A set maximum atomic spin moment sought among crystals that contain hafnium

The question was which of 12 crystals that contain hafnium came to a maximum atomic spin moment of 2.39 μB, within 0.06 μB. Candidates were calculated one after the other with PBE in FLEUR MaX-R8.1. The crystal structures had been relaxed with PBEsol before these calculations. The density of states near the Fermi level of each candidate was already known from earlier calculations:

\begin{tabular}{lr}
\hline
candidate & DOS within 0.2 eV of the Fermi level (states/eV per atom) \\
\hline
HfCrAlN3 (I4mm) & 0.171 \\
HfV (WC type) & 1.399 \\
HfVN2 (P4/mmm) & 0.703 \\
HfVS4 (P-4m2) & 0.531 \\
HfCr2N3 (I4/mmm) & 0.364 \\
HfCr2CN2 (I4/mmm) & 0.610 \\
CaHfFe4 (F-43m) & 0.791 \\
HfCrCN (R3m) & 0.503 \\
Hf2TiVN4 (Cmmm) & 0.395 \\
HfVGe2 (P4/mmm) & 0.826 \\
HfTi2CrN4 (Pmmm) & 0.392 \\
ZrHfCrN3 (I4mm) & 0.352 \\
\hline
\end{tabular}

The next candidate was chosen using earlier results for crystals that contain hafnium, in which a higher density of states near the Fermi level mostly came with a smaller maximum atomic spin moment. A first calculation on HfV gave a maximum atomic spin moment of 0.95 μB. Below target, so the search went to HfCr2CN2, whose density of states near the Fermi level of 0.610 states/eV per atom is lower. Result: 2.23 μB. The last two results, joined by a straight line, placed the target near a density of states near the Fermi level of 0.511 states/eV per atom. The nearest candidate left, HfCrCN at 0.503 states/eV per atom, was run next and gave 2.13 μB. The run on HfCrCN did not follow the rule of thumb and took the result away from the target. Other factors besides the density of states near the Fermi level were at work. The search went on. To bring the value up toward the target, a lower density of states near the Fermi level was tried: HfCr2N3, at 0.364 states/eV per atom, which gave 2.40 μB. That matched the target of 2.39 μB within the tolerance, and the search among crystals stopped here.